## Which pressure brings SrCaTiSnO6 (Pmmm) to the wanted volume per atom

You wanted to know at which pressure SrCaTiSnO6 (Pmmm) has a volume per atom of 11.914 Å³, to within 0.030 Å³. I ran PBEsol in GPAW at several settings to find out. Keep in mind that the calculations can only be done at 0, 2.5, 5, 7.5 and 10 GPa.

Starting at 0 GPa, the calculation gave 12.385 Å³. With the current value too high, and given that pressure lowers the volume per atom, the sensible next step was 5 GPa. It produced 12.054 Å³. From a linear estimate through the last two runs, the target should be at about 7.1 GPa. At 7.5 GPa, the nearest available setting, the result was 11.905 Å³. That was close enough, so the search ended after three runs.